## Finding a crystal with the right minimum direct gap among crystals of space group P-3m1

Here we search 9 crystals of space group P-3m1 for one with a minimum direct gap of 0.82 eV, with a tolerance of 0.10 eV. Each step is a PBE calculation in VASP 6.6.1 for a single candidate.

The following table collects the formation energy of each candidate from earlier calculations.

| candidate | formation energy (eV/atom) |
|---|---|
| CsNaI2 | −1.47 |
| NaLiTa2O4 | −2.30 |
| LaIn2N3 | −0.22 |
| Ta2Pb4O9 | −1.89 |
| KAu3O2 | −0.39 |
| Ba3Zr2TiO9 | −3.25 |
| K2Si2Ge2O7 | −2.20 |
| CdSn2S3 | −0.42 |
| Li3Bi2PS6 | −0.60 |

Earlier results tell us something helpful about crystals of space group P-3m1: those with a higher formation energy mostly have a smaller minimum direct gap. We let this guide the search.

1. Starting with K2Si2Ge2O7, we get a minimum direct gap of 3.79 eV.
2. We are above the target, so we go to LaIn2N3, whose formation energy of −0.22 eV/atom is higher. This gives 0.78 eV.

This is within the tolerance of the target, so this crystal is the one we were looking for.